# Locating the biaxial strain in the (0001) plane at which AlGa5As6 (P3m1) attains a target density

At which biaxial strain in the (0001) plane does the density of AlGa5As6 (P3m1) come to 4.737 g/cm³, within 0.020 g/cm³? This question is addressed by GFN1-xTB calculations performed with tblite 0.8.0. The settings considered here are limited to -2.4, -1.2, 0, +1.2 and +2.4 %.

The search begins at 0 %, where the value is 4.827 g/cm³. The result to date is too high. It is established that stretching a crystal usually lowers its density, so the search continues with +1.2 %, for which a value of 4.742 g/cm³ is obtained. As this matches 4.737 g/cm³ within the tolerance, the procedure is complete after two runs.